Looking for the right net spin moment per atom among crystals with the Heusler structure

Calculations with PBE in CP2K are made one candidate at a time, to find which of 12 crystals with the Heusler structure has a net spin moment per atom of 0.672 μB, within 0.020 μB. The atoms sit where a prior relaxation with PBEsol placed them.

Each candidate's density of states near the Fermi level has been calculated before, and the values are listed below.

\begin{tabular}{lr}
\hline
candidate & DOS within 0.2 eV of the Fermi level (states/eV per atom) \\
\hline
MnPd2As & 0.382 \\
Fe2ReSi & 0.669 \\
Co2NiGe & 1.078 \\
MnCo2Si & 0.293 \\
MnNi2Si & 0.646 \\
TaMn2Al & 0.733 \\
MnFe2Si & 0.974 \\
MnNi2Sn & 0.619 \\
FeRu2Sn & 0.533 \\
CoAg2Sn & 1.228 \\
MnNi2Ge & 0.631 \\
Co2NiSi & 1.121 \\
\hline
\end{tabular}

Guided by earlier results for crystals with the Heusler structure, the search relies on the finding that those with a higher density of states near the Fermi level mostly show a smaller net spin moment per atom. First up is Co2NiSi, with a result of 0.614 μB. To bring the value up, a crystal with a lower density of states near the Fermi level is chosen: Co2NiGe, at 1.078 states/eV per atom. It gives 0.679 μB. That matches the target of 0.672 μB, so this crystal is the one sought.